Calculations with r2SCAN in VASP are used to find, among 14 sheets that contain tungsten, one whose work function equals 5.880 eV within 0.050 eV. One candidate is calculated at a time. The table below lists, for each candidate, the mean nearest-neighbour distance obtained in earlier calculations.

| candidate | mean nearest-neighbour distance (Å) |
|---|---|
| Nb3WTe6S2 | 2.588 |
| VWSe4 | 2.508 |
| TaWSe4 | 2.553 |
| WMoS4 | 2.402 |
| WS2 | 2.410 |
| WSe2 | 2.536 |
| TiWSe2S2 | 2.448 |
| TaWTe3S | 2.593 |
| WMoTe4 | 2.723 |
| ReWTe3S | 2.539 |
| NbW3Te2Se4S2 | 2.509 |
| HfWTe4 | 2.786 |
| ZrW3SeS7 | 2.433 |
| NbW3Te6S2 | 2.574 |

The search draws on a tendency seen in earlier results for sheets that contain tungsten, where those with a larger mean nearest-neighbour distance mostly have a smaller work function.

The first calculation, for HfWTe4, yields 4.638 eV.

This result is too low. A crystal with a smaller mean nearest-neighbour distance is therefore next. This is VWSe4, with a mean nearest-neighbour distance of 2.508 Å. It gives 5.588 eV.

The straight line through the two most recent results reaches the target at a mean nearest-neighbour distance of about 2.423 Å. ZrW3SeS7, whose mean nearest-neighbour distance of 2.433 Å is nearest, yields 5.895 eV.

The result is close enough to 5.880 eV, so this is the crystal that was looked for. The search took three runs.